At what share of In replaced by Al does the mean nearest-neighbour distance of In2HgSe4 (I-4) reach 2.475 Å, within 0.006 Å? Calculations with PET-OMAD-S in UPET 0.3.1 answer this question. Runs are possible at 0, 25, 50, 75 and 100 % and at no other setting.

The first run, at 75 %, gives 2.456 Å. With the value below the target, a probe at 100 % follows. It returns 2.441 Å. By a linear estimate, the target lies at about 43 %. The closest setting we can use is 50 %, which gives 2.472 Å. The result falls within the tolerance around the target. The search is complete after three runs.